### Adjusting pressure to bring Cd4Te2SeS (Pm) to a target lattice parameter a

Question: at which pressure does the lattice parameter a of Cd4Te2SeS (Pm) reach 7.3301 Å, within 0.0050 Å? I answer it with PBE calculations in VASP. My calculations are restricted to 0, 0.5, 1 and 2 GPa, so the answer has to come from those runs.

Starting point: 0 GPa, giving 7.3410 Å. The value so far is too high. Since pressure usually shortens the lattice parameters, I moved to 0.5 GPa, which gives 7.3145 Å. I end the search without a match. 7.3301 Å lies between the results for 0 GPa and 0.5 GPa, which are neighbours, yet both miss by more than the tolerance. 0 GPa comes nearest with 7.3410 Å. Interpolating linearly between them, I would expect 7.3301 Å at about 0.21 GPa.